### Which of the crystals of space group P4/mmm that contain chlorine has the wanted formation energy

Using PBE in SIESTA 5.4.2, we calculate the formation energy of 8 crystals of space group P4/mmm that contain chlorine one by one until we find a formation energy of -0.526 eV/atom within 0.060 eV/atom. Before starting, it helps to collect what earlier calculations tell us about the volume per atom of each candidate:

| candidate | volume per atom (Å³) |
|---|---|
| CaMgCl4 | 23.81 |
| Cs2SrSnCl6 | 36.71 |
| K2BrCl | 30.28 |
| Rb2BrCl | 34.04 |
| Ag2BrCl | 21.68 |
| Cs2BrCl | 38.77 |
| MgVPCl | 18.12 |
| Rb2AgBiCl6 | 34.23 |

For crystals of space group P4/mmm that contain chlorine, earlier results suggest a simple rule: a larger volume per atom usually means a lower formation energy. We let this rule steer the search. For Cs2SrSnCl6, the first crystal we calculate, the formation energy is -2.091 eV/atom. As the value falls short of the target, the next candidate is chosen with a smaller volume per atom. This is MgVPCl (18.12 Å³), which yields -0.546 eV/atom. This crystal matches the target of -0.526 eV/atom, and the search ends after two runs.